This part searches for a value of the pressure that brings the minimum direct gap of SnSeS (P3m1) to 2.53 eV. Results within 0.01 eV count as a match. The method is PBE0@PBE, and the program is GPAW. The structures used here come from an earlier relaxation with PBE+D3(BJ). The set of possible settings is 0, 0.5, 1 and 1.5 GPa, and no others can be run.

At 0 GPa, the first run gives 2.66 eV. A value above the target at the end of the range leaves only one direction open. The run with 1 GPa comes next and gives 2.57 eV. I drew a straight line through the last two results. It meets the target at about 1.44 GPa. The nearest setting is 1.5 GPa, which gives 2.53 eV. This is within the tolerance. The search is complete.